The task was to determine the share of Ti replaced by Sn that brings the formation energy of MgTi2O5 (Cmcm) to −2.57 eV/atom within 0.06 eV/atom. I used LDA in VASP for this. Runs are possible only at the following settings: 0, 25, 50, 75 and 100 %.

At 0 %, the first calculation gave −3.41 eV/atom.

50 % was tried next, because the first run, made at the end of the range of settings, gave a value that was too low and left candidates on one side only. It gave −2.81 eV/atom.

Drawing a straight line through the last two results, one arrives at about 70 %. The closest setting available is 75 %, and it gave −2.53 eV/atom.

As this is within the tolerance, no further runs were needed. The search took three runs in total.